**Target lattice parameter a of Si3N4 (I-43d) and the corresponding share of Si replaced by Ge**

For Si3N4 (I-43d), the share of Si replaced by Ge that brings the lattice parameter a to 6.423 Å within 0.020 Å was sought through calculations with PET-OMAD-S+D3(BJ) in UPET. Runs are restricted to the settings 0, 16.7, 66.7, 83.3 and 100 %.

The search was begun at 16.7 %, where 6.487 Å was obtained. As the value was too high and the direction of change was not yet known, a second run was made at 0 %. It gave 6.427 Å. The value agrees with the target of 6.423 Å within the tolerance, and the search was therefore stopped after two runs.